The task is to find the share of N replaced by As at which the maximum zone-centre vibration frequency of AlN (wurtzite) reaches 605.1 cm⁻¹, to within 8.0 cm⁻¹. Calculations with r2SCAN in VASP are used to answer it. Calculations can only be run at the following settings: 0, 16.7, 66.7, 83.3 and 100 %.

We began at 66.7 %, which gives 629.8 cm⁻¹. The result exceeds the target, but one run cannot show the trend. A second run at 16.7 % gives 730.7 cm⁻¹.

A straight line through the last two runs reaches the target at about 79 %. The nearest available setting is 83.3 %, which gives 591.5 cm⁻¹. The target of 605.1 cm⁻¹ falls between the results for the neighbouring settings 66.7 % and 83.3 %. Neither is within tolerance, so the search closes with no setting found. The best available is 83.3 % at 591.5 cm⁻¹, and a straight-line estimate puts the target near 77 %.

The table below lists each run in turn, from first to last.

| share replaced (%) | max. vibration at Γ (cm⁻¹) |
|---|---|
| 66.7 | 629.8 |
| 16.7 | 730.7 |
| 83.3 | 591.5 |